This section looks for the strain along [0001] under uniaxial stress that gives Al2O3 (R-3) a volume per atom of 8.930 Å³, allowing a tolerance of 0.010 Å³. The calculations were carried out with PBEsol in VASP 6.6.1. In practice, runs were possible at the following settings and no others: -1, 0, +1 and +2 %.

The first run, at +1 %, gives 9.067 Å³. It is known that stretching a crystal usually gives it more volume. As the result up to this point was too high, this pointed towards 0 %, which gave 9.000 Å³. A linear estimate from the last two runs puts the target at roughly −1.0 %, so the next run was at −1 %, the closest setting available. It gives 8.934 Å³. This lies close enough to the target of 8.930 Å³, and the search was therefore stopped after three runs.